# Required biaxial strain in the (001) plane for a given band gap of Rb2GeSe3 (C2/m)

I need the biaxial strain in the (001) plane at which Rb2GeSe3 (C2/m) has a band gap of 1.289 eV, with a tolerance of 0.006 eV. To find it I ran LDA calculations in SIESTA at several settings. The crystal structures were relaxed beforehand with PBEsol. Only the following settings can be run: -1.5, 0, +1.5 and +3 %.

Starting point: 0 %, with a result of 1.328 eV. This is above the target, but one run alone does not show the trend. The second run, at +3 %, gives 1.413 eV. A linear estimate from the last two points puts the target near -1.4 %. I ran the closest setting, -1.5 %, and got 1.289 eV. That is within tolerance, so I stopped there.